Crystals that contain cobalt screened for a given longitudinal speed of sound

The task was to find which of 15 crystals that contain cobalt had a longitudinal speed of sound of 4.846 km/s, within 0.060 km/s. The longitudinal speed of sound was calculated with EAM in LAMMPS 22 Jul 2025 for one candidate at a time.

For each candidate, the volume per atom was available from previous calculations. These values are listed here.

| candidate | structure | volume per atom (Å³) |
|---|---|---|
| Fe2CoCu | I4/mmm | 11.7 |
| Fe2Co2Pd | R3m | 12.3 |
| FeCoNi2 | P4/mmm | 11.1 |
| CoMo3 | Immm | 15.0 |
| Co5Cu | Cm | 11.2 |
| Ta2CoMo | Heusler | 15.8 |
| AlCoNiPt | Pmmm | 13.0 |
| FeCoNi2Pt4 | Pmmm | 12.7 |
| Co2CuAg3 | P2/m | 14.5 |
| CoCuAu2 | C2/m | 14.4 |
| CoCu3Pt3 | Imm2 | 12.9 |
| FeCo3Ni3Pd | P-4m2 | 11.7 |
| FeCo2Ni | P2/m | 11.2 |
| FeCo4Ni | P3m1 | 11.2 |
| CoNiPdPt | P4mm | 12.9 |

The choice of the next candidate followed earlier results for crystals that contain cobalt, in which a larger volume per atom was mostly accompanied by a lower longitudinal speed of sound.

1. First, FeCo3Ni3Pd was calculated, giving a longitudinal speed of sound of 5.103 km/s.
2. That was too high, so a crystal with a larger volume per atom came next: Fe2Co2Pd, whose volume per atom was 12.3 Å³. It gave 4.858 km/s.

This was the crystal in question, found after two runs.